The task is to find, among 10 crystals that contain barium, a crystal with a Young's modulus of 65 GPa, within 7 GPa. Candidates are calculated one after another with MACE-MPA-0 in MACE 0.3.16.

The formation energy of each candidate is known from earlier calculations and is listed in the following table.

\begin{tabular}{lr}
\hline
candidate & formation energy (eV/atom) \\
\hline
BaSr2Nb3O9 (P4/mmm) & -2.91 \\
Ba2ZnHgO4 (P4/mmm) & -1.87 \\
K3Ba2NaSn2O8 (P1) & -1.88 \\
Ba4ZrTiSn2O12 (I4/mmm) & -2.81 \\
BaAl2PbO6 (P4/mmm) & -2.31 \\
BaSr2Hf3O9 (P4/mmm) & -3.52 \\
Ba3GeSnB6O16 (P1) & -2.60 \\
BaZrHfSnO6 (R3m) & -3.04 \\
BaSrZrTiO6 (Pmmm) & -3.29 \\
BaAgBi (P6\_3/mmc) & -0.67 \\
\hline
\end{tabular}

For crystals that contain barium, earlier results indicate that a higher formation energy mostly goes with a lower Young's modulus, and the choice of candidates is guided by this. The first candidate is Ba3GeSnB6O16, and its Young's modulus comes out as 77 GPa. The result exceeds the target. The next candidate therefore has a higher formation energy: BaAl2PbO6 (−2.31 eV/atom), which gives 133 GPa. The result for BaAl2PbO6 moved away from the target, against the rule of thumb, so the formation energy is not all that counts. The search continues. Since the value lies above the target, Ba2ZnHgO4 follows, with its higher formation energy of −1.87 eV/atom. It yields 62 GPa. This crystal is therefore the one that was sought, and the search ends here.